This page records a search for the biaxial strain in the (001) plane that brings the strain normal to the plane of VMnO4 (Cmmm) to -0.81 % (tolerance 0.20 %), using PBE as implemented in VASP. Only the following settings can be computed: -2, -1, +1 and +2 %.

At +2 %, the initial calculation yields -1.28 %. So far the value is too low. It is known that a crystal that is stretched in a plane usually gets thinner across it. The search therefore continues with -1 %, and the result is 0.83 %. Fitting a straight line to the two most recent points suggests about +1.3 %. The closest setting that can be used is +1 %, where the result is -0.69 %. The tolerance is satisfied with this run, which concludes the search after three runs.